# Which of the crystals of 5 elements has the wanted transverse speed of sound

Which of 15 crystals of 5 elements comes to a transverse speed of sound of 2.09 km/s, give or take 0.07 km/s? To find out, PET-OMat-S calculations in UPET are run for one candidate at a time. The mean atomic mass of every candidate is already known and is listed below.

| candidate | structure | mean atomic mass (u) |
|---|---|---|
| AlGaIn2SeS5 | P1 | 56.6 |
| Nb3Ir3Si2GeSn | Pm | 110.3 |
| In12Bi2SbAs3P6 | P1 | 97.0 |
| Sc6Al3GaIn2N12 | P-1 | 34.1 |
| MnAl5Co2AuPt | Pm | 70.0 |
| NbWMo2Si2C2 | P3m1 | 68.6 |
| Co2PbAs2H2O10 | C2/m | 37.5 |
| ZrHfTi4V2Si8 | Cmmm | 49.2 |
| Al2GaInSbAs3 | Pm | 73.1 |
| Al3Ga2In3As6P2 | Pm | 67.3 |
| GaB3Sb2AsP | Pm | 56.4 |
| SnPb3TeSe2S | Pmmm | 132.2 |
| Ni3PdPt2SiGe2 | Pm | 94.0 |
| ZnCuAgSnSe4 | P1 | 83.9 |
| ZnCdCu4Ge2Se8 | Amm2 | 75.6 |

Within crystals of 5 elements, previous results suggest that a higher mean atomic mass usually comes with a lower transverse speed of sound, so the mean atomic mass serves as a guide.

1. The calculation for Sc6Al3GaIn2N12, the first candidate, yields a transverse speed of sound of 4.69 km/s.
2. That is too high, so a crystal with a higher mean atomic mass is chosen next: Nb3Ir3Si2GeSn, whose mean atomic mass is 110.3 u. It gives 1.81 km/s.
3. A linear estimate through the previous two points places the target at a mean atomic mass near 102.9 u. Of the untried candidates, In12Bi2SbAs3P6 with 97.0 u lies closest and comes out at 2.07 km/s.

The result lies within the allowed deviation from the target, and this crystal ends the search.